### Searching among films that contain phosphorus for a given electron affinity

One at a time, candidates from 11 films that contain phosphorus are calculated with PW91 in GPAW, until one shows an electron affinity of 4.067 eV within 0.040 eV. All structures used here had previously been relaxed with PBE. The following values of band gap come from earlier calculations on the candidates.

| candidate | crystal structure | film | band gap (eV) |
|---|---|---|---|
| Al4Ga6Sb5P5(11-20) | – | 9 Å, P at the surface | 0.53 |
| Al2Ga4Sb4AsP(010) | – | 9 Å, P at the surface | 0.66 |
| Si15P2N18(0001) | – | 7 Å, P at the surface | 1.47 |
| AlIn2AsP2(11-20) | P3m1 | 8.3 Å | 1.44 |
| ZnSiP2(110) | I-42d | 5.7 Å | 0.35 |
| In2SbP(110) | – | 8 Å, Sb at the surface | 0.62 |
| Al5Ga5In5As9P6(010) | – | 10 Å, P at the surface | 0.83 |
| Al2GaB3P3N3(10-10) | P31m | 9.6 Å | 1.59 |
| InP(110) | – | 8 Å, P at the surface | 1.19 |
| Ga2SbP(11-20) | P3m1 | 6.2 Å | 0.42 |
| In2AsP(11-20) | R3m | 4.3 Å | 1.66 |

For films that contain phosphorus, earlier results suggest that the electron affinity is mostly smaller where the band gap is larger. The choice of candidates follows this trend.

Starting with Al4Ga6Sb5P5(11-20), the electron affinity comes out at 4.394 eV. To bring the value down, a crystal with a larger band gap is chosen: Al5Ga5In5As9P6(010), at 0.83 eV. It gives 4.320 eV. That is too high, so a crystal with a larger band gap comes next: InP(110), whose band gap is 1.19 eV. It gives 4.093 eV. That matches the target of 4.067 eV, and the search stops with this crystal.